Finding the share of As replaced by P that gives InAs (zinc blende) a chosen volume per atom

For InAs (zinc blende), the task is to find the share of As replaced by P at which the volume per atom equals 28.29 Å³ to within 0.20 Å³. The runs below are PBE calculations done in the unnamed code. The runs can only be made at the following settings: 0, 25, 50, 75 and 100 %.

The search begins with a run at 25 %, which gives 28.80 Å³.

This is too high, and a single run does not show which way to go. So a second run is made at 75 %. It gives 27.19 Å³.

A straight line through the last two runs reaches the target at about 41 %. The nearest available setting is 50 %, which gives 28.01 Å³.

The target 28.29 Å³ lies between the results for 25 % and 50 %, which are neighbouring settings, but neither result is within the tolerance. The closest is 50 %, with 28.01 Å³. A straight line between the two results reaches the target at about 41 %.